This search covered 8 crystals of three elements and sought a maximum zone-centre phonon frequency without LO shift of 193.10 cm⁻¹, within 10.00 cm⁻¹. Each candidate was calculated individually with LDA using VASP 6.6.1. Earlier calculations had provided the mean nearest-neighbour distance for every candidate, as summarised in the following table.

| candidate | structure | mean nearest-neighbour distance (Å) |
|---|---|---|
| Li3BrO | Pm-3m | 2.10 |
| Mg2IBr3 | P-6m2 | 2.59 |
| TaNbP2 | Imm2 | 2.50 |
| Gd2SO2 | P-3m1 | 2.38 |
| SrZn2Ag2 | I4/mmm | 2.69 |
| LuScO3 | P3m1 | 2.12 |
| SnSiO4 | I-4m2 | 1.82 |
| MgZnO2 | R-3m | 2.09 |

For crystals of three elements, earlier results indicated that the maximum zone-centre phonon frequency without LO shift was mostly lower when the mean nearest-neighbour distance was larger. The choice of candidates followed this trend.

First, 553.29 cm⁻¹ was obtained for MgZnO2. The result exceeded the target, so a candidate with a larger mean nearest-neighbour distance was calculated next. For SrZn2Ag2, with 2.69 Å, the result was 195.12 cm⁻¹. This value fell within the tolerance, so the crystal was accepted and the search was concluded.